# Searching crystals that contain aluminium for a target Debye temperature

Candidates: 11 crystals that contain aluminium. Wanted: a Debye temperature of 346.87 K, tolerance 8.00 K. The Debye temperature is computed candidate by candidate with PET-OMAD-S in UPET. Table of volumes per atom, one per candidate, from earlier calculations:

| candidate | structure | volume per atom (Å³) |
|---|---|---|
| AlGa2InS6 | R3 | 18.7 |
| Al2In2BiAs3 | Amm2 | 27.5 |
| Al3As2P | I-4m2 | 22.0 |
| Al5In3Sb2As2P4 | Cm | 24.9 |
| Al2In2SbP3 | Amm2 | 24.8 |
| ZnAl2Se4 | spinel | 21.0 |
| V2Al | I4/mmm | 13.9 |
| Al3InSb4 | P-43m | 30.3 |
| AlGa2In3As6 | P31m | 25.5 |
| ScTaAl2As2 | F222 | 16.6 |
| K4AlAgSn2 | C2/m | 34.3 |

Known trend for crystals that contain aluminium: as volume per atom rises, Debye temperature mostly falls. The choice of candidates follows this. Candidate 1 is Al3InSb4. The calculated Debye temperature is 252.62 K. That is too low. Next comes a crystal with a smaller volume per atom: Al2In2SbP3, at 24.8 Å³. It gives 304.09 K. The two latest results on a straight line point to a volume per atom near 20.2 Å³. Of the remaining crystals, ZnAl2Se4 is closest, with 21.0 Å³. It gives 327.90 K. A straight line through the last two results puts the target at a volume per atom of about 18.0 Å³. AlGa2InS6 comes nearest among those left, at 18.7 Å³. It gives 347.54 K. This crystal fits. The search is complete after four runs.